The target is a volume per atom of 20.70 Å³, within 0.50 Å³, among 11 crystals that contain gallium. We evaluate the candidates singly with rSCAN in GPAW.

The following table lists the mean atomic mass, known beforehand for every candidate.

| candidate | structure | mean atomic mass (u) |
|---|---|---|
| Ga2SbAs | P-4m2 | 84 |
| AlGaSe2 | I4/mcm | 64 |
| AlGa2Co2 | P-3m1 | 57 |
| GaP | zinc blende | 50 |
| GaP | NiAs type | 50 |
| GaB5As6 | Pmm2 | 48 |
| GaBPN | P3m1 | 31 |
| AlGa2SbAs2 | I-4m2 | 73 |
| Al2GaAs2P | P3m1 | 51 |
| ZnGa2SiAs4 | I-42m | 67 |
| YGa2 | P6/mmm | 76 |

The choice follows a trend in earlier results for crystals that contain gallium: a higher mean atomic mass usually comes with a larger volume per atom.

Al2GaAs2P comes first and gives 22.07 Å³.

Since the value lies above the target, we choose a lower mean atomic mass and calculate GaB5As6 (48 u), which gives 15.03 Å³.

The result falls short of the target. We therefore pick GaP (zinc blende), whose mean atomic mass is higher at 50 u, and obtain 20.54 Å³.

That matches the target of 20.70 Å³, and the search stops after three runs.